Calculations with PET-OMat-S, run in UPET 0.3.1, are used to find the biaxial strain in the (0001) plane that gives CdIr4 (R-3m) a density of 18.813 g/cm³ within 0.040 g/cm³. Runs can be carried out at the following settings only: -1.5, -0.75, 0, +0.75 and +1.5 %.

The initial run at 0 % gives a value of 19.011 g/cm³. As stretching a crystal usually lowers its density, and the present result is too high, the setting +0.75 % lies on the appropriate side. Its run gives 18.826 g/cm³. This agrees with the target of 18.813 g/cm³ within the tolerance. The search stops.